Runs with PET-MAD-S 1.6 in UPET were used to locate the share of Te replaced by S at which the lattice parameter c of MgTe (wurtzite) equals 6.48 Å to within 0.05 Å. Calculations can only be done at 0, 25, 50, 75 and 100 %.

At 25 %, the first calculation gives 7.22 Å.

The value is above the target. With a single point the direction is unknown, so I tried 75 % next, which gives 6.73 Å.

The last step went the right way but not far enough, so the next run is at 100 %, further along. It gives 6.47 Å.

That meets the target within the tolerance, and the search ends there.